Question: what biaxial strain in the (10-10) plane gives ZnSe (wurtzite) a minimum direct gap of 1.79 eV, within 0.01 eV? The runs below use r2SCAN as implemented in VASP. I used structures that had already been relaxed with PBE. The settings I can compute are limited to -2.4, -1.2, 0, +1.2 and +2.4 %.

My first run is at 0 %. It gives 1.76 eV. The value is below the target. To find the direction, I run a second point at +1.2 %, which gives 1.62 eV.

Wrong direction. I switch to -1.2 % on the other side and get 1.80 eV. It matches the target of 1.79 eV within the tolerance. Search complete.